On the biaxial strain in the (0001) plane required for a given volume per atom of Cr2O3 (R-3c)

This section seeks the biaxial strain in the (0001) plane that brings the volume per atom of Cr2O3 (R-3c) to 9.265 Å³ within 0.010 Å³, using a series of PBEsol calculations in GPAW. The set of settings at which calculations were possible is limited to -3, -2, -1 and 0 %.

A first run is made at 0 %, giving 9.349 Å³. The value obtained so far is too high. Since stretching a crystal usually gives it more volume, the next run uses −2 %, which gives 9.175 Å³. The last two results, joined by a straight line, indicate a setting of about −1.0 %. The next run uses the closest available value, −1 %, and gives 9.264 Å³. With this result inside the tolerance, the search is complete after three runs.